We search 12 crystals of four elements for an effective hole mass of 0.72 mₑ within 0.06 mₑ, running PBEsol in CP2K for one candidate after another. The minimum direct gap of each candidate is known from earlier calculations:

| candidate | structure | minimum direct gap (eV) |
|---|---|---|
| Ba2CdHgSe4 | Pmn2_1 | 0.900 |
| In2SiSnO7 | Cm | 1.966 |
| Sc2AlGaS6 | R3 | 1.869 |
| BaCaSn2O6 | Amm2 | 1.129 |
| LaAl2BiO6 | R32 | 2.567 |
| HfSiGe2O8 | Cmmm | 1.970 |
| Lu4ZrSe4O4 | C2/m | 0.629 |
| Sr2NbSbO6 | I4/m | 1.305 |
| BaHf2PbO6 | Pmm2 | 3.712 |
| AlGaInP3 | P3m1 | 0.975 |
| Al2InAs2P | P3m1 | 0.798 |
| La3YSc4O12 | Im-3m | 2.518 |

For crystals of four elements, earlier results link a larger minimum direct gap to a larger effective hole mass in most cases. This trend guides which candidate is tried next.

First, Sr2NbSbO6 is calculated, giving an effective hole mass of 0.32 mₑ. The value falls short. Sc2AlGaS6, with a larger minimum direct gap of 1.869 eV, is tried next and gives 0.39 mₑ. Since the value is too low, we choose La3YSc4O12, whose minimum direct gap is larger at 2.518 eV. The result is 0.70 mₑ. This is the crystal the search was looking for.